Problem: at which biaxial strain in the (111) plane does the minimum direct gap of MgO (rock salt) reach 5.07 eV, within 0.02 eV? We answer this with PBEsol calculations in VASP. Calculations are available only at the following settings: -3.6, -2.4, -1.2 and 0 %.

To start, we try 0 %, which gives 4.65 eV. Since the opening run sat at an end of the available settings and fell short of the target, the search can move in one direction only. The next candidate is −2.4 %, which yields 4.94 eV.

Next, a straight line through the two latest points suggests about −3.5 %. The nearest available choice, −3.6 %, yields 5.07 eV. The search ends at −3.6 % with 5.07 eV, after three runs.